For NaBH4O4 (P2_1/c), the pressure is varied until the lattice parameter a reaches 6.039 Å, within 0.004 Å. Each value comes from PET-OMAD-S+D3(BJ) in UPET. The calculations can be run at 0, 0.5, 1 and 2 GPa and at no other settings.

Starting at 0 GPa, the result is 6.085 Å. The current result is too high, and pressure usually shortens the lattice parameters. The search therefore moves to 1 GPa and obtains 6.039 Å. The result lies within the tolerance, and the search ends after two runs.